This search looks for the biaxial strain in the (001) plane that brings the volume per atom of SiSn7 (Cm) to 33.00 Å³, to within 0.06 Å³, using PBEsol in SIESTA. Because runs can only be performed at -1.5, -0.75, 0, +0.75 and +1.5 %, the question comes down to choosing among these settings.

A first calculation at 0 % yields 33.26 Å³. So far the result is too high. Physics offers a guide here: stretching a crystal usually gives it more volume. Following that hint, the next run uses −0.75 % and yields 32.96 Å³. That falls inside the tolerance, which brings the search to a close.